Which of the crystals of space group P3m1 reaches a target volume per atom

This brief searches 9 crystals of space group P3m1 for one whose volume per atom is 16.75 Å³, to within 0.60 Å³. Each candidate is calculated in turn with r2SCAN, using the unnamed code.

The known values of the mean atomic mass for all candidates are as follows.

| candidate | mean atomic mass (u) |
|---|---|
| Al2BN3 | 18 |
| Ga3Sb2P | 81 |
| YGa3N4 | 44 |
| GaAl3N4 | 26 |
| Ga4Sb3N | 82 |
| TiTeSe | 85 |
| YAl3N4 | 28 |
| YIn3N4 | 61 |
| Ga3SbN2 | 60 |

Among crystals of space group P3m1, a higher mean atomic mass mostly goes with a larger volume per atom, according to earlier results. The search uses this to choose the next candidate.

The search begins with YAl3N4. Its volume per atom is 12.14 Å³. To bring the value up, the search moves to a higher mean atomic mass. With 60 u, Ga3SbN2 is chosen, and it gives 17.00 Å³. The result is close enough to 16.75 Å³, so this crystal is the one the search was looking for.